**Screening crystals that contain iridium for a target Debye temperature**

Among 10 crystals that contain iridium, we look for one with a Debye temperature of 325 K within 7 K, calculating candidates one at a time with PET-OMAD-S in UPET.

The table lists the volume per atom of each candidate from previous calculations.

| candidate | structure | volume per atom (Å³) |
|---|---|---|
| Ir3Si2 | P-3m1 | 14.02 |
| AgIrRu2 | Pmm2 | 14.25 |
| Hg2Ir | P4/mmm | 20.87 |
| IrMo | Pmma | 14.52 |
| LiIn2Ir | Heusler | 16.74 |
| ScIr | CsCl type | 16.21 |
| LaIr2 | cubic Laves | 18.72 |
| Sc3AgIr2 | P-3m1 | 17.02 |
| IrSb3 | Im-3 | 24.96 |
| Al6Cu2Ir | P2/m | 16.22 |

Previous results for crystals that contain iridium link a larger volume per atom mostly to a lower Debye temperature, and the choice is based on this.

The search begins with Sc3AgIr2, with a Debye temperature of 275 K. Being too low, the result calls for a smaller volume per atom. IrMo, with 14.52 Å³, gives 423 K. A linear estimate from the last two results places the target at a volume per atom of about 16.18 Å³. The closest remaining candidate is ScIr, at 16.21 Å³, which gives 303 K. The search stopped without a match. A volume per atom between 14.52 Å³ and 16.21 Å³ would be expected from the results and the guiding rule, but no candidate left to try falls in that range. The value closest to it was 303 K, obtained for ScIr.